The volume per atom of ZrHf3Se3S5 (Cm) depends on the biaxial strain in the (100) plane. We look for the setting that gives 22.40 Å³, within 0.04 Å³. Each run uses PET-OMat-S+D3(BJ) in UPET. Our data set gives results at -1, -0.5, 0, +0.5 and +1 % only.

We begin with 0 %. This gives 22.75 Å³.

Our current result is too high. Because stretching a crystal usually gives it more volume, we choose -0.5 % next. That run gives 22.57 Å³.

The last two runs give a linear estimate of about -0.97 %. We choose -1 %, the closest setting, and find 22.39 Å³.

This meets the target of 22.40 Å³. The search ends.